## Finding the biaxial strain in its plane that gives CdI2 (single layer) a target mean nearest-neighbour distance

We looked for the biaxial strain in its plane that brings the mean nearest-neighbour distance of CdI2 (single layer) to 2.995 Å (tolerance 0.002 Å), calculating with PBEsol in Quantum ESPRESSO. Calculations can only be run at the following settings: 0, +1, +2 and +4 %.

At +1 % the result is 2.985 Å.

The current value is too low. As stretching a crystal usually moves its atoms apart, +2 % is the sensible next step, and it gives 2.995 Å. That is within the tolerance of the target, so the search stops here.